Using PET-OMat-S+D3(BJ) in UPET, I searched for the biaxial strain in the (11-20) plane at which K3Li3AsP (R3m) has an in-plane stress of -0.67 GPa, within 0.06 GPa. Only the settings -1.5, -0.75, +0.75 and +1.5 % are open to calculation here.

The first run, at -0.75 %, gives -0.32 GPa.

So far the value is too high. Since more stretching needs more tensile stress, I moved to -1.5 %, which gives -0.66 GPa.

With this result the search is finished, after two runs in total.